The strain along the line at right angles to a shortest lattice vector under uniaxial stress is sought at which the maximum zone-centre phonon frequency without LO shift of GaSe (single layer) reaches 307.40 cm⁻¹, within 0.50 cm⁻¹. This is answered by calculations with r2SCAN+D3(BJ)-ATM in the unnamed plane-wave code. Available settings: -3, -1.5, 0, +1.5 and +3 %. No other settings can be run.

The starting point is 0 %. There, 310.62 cm⁻¹ is found. The value is too high. Which way to go cannot be told from one run. A second run at +1.5 % gives 308.36 cm⁻¹.

The step went the right way. It fell short, so +3 % is taken next. It gives 306.02 cm⁻¹. Between +1.5 % and +3 %, no further settings are available. The target of 307.40 cm⁻¹ falls between their results, but neither is within the tolerance. The closer value, 308.36 cm⁻¹, is given by +1.5 %. By a straight line between the two results, the target would be reached at about +2.1 %.

For reference, the runs are tabulated below in the sequence in which they were performed.

\begin{tabular}{lr}
\hline
strain (\%) & max. phonon at Γ, no LO shift (cm⁻¹) \\
\hline
0 & 310.62 \\
1.5 & 308.36 \\
3 & 306.02 \\
\hline
\end{tabular}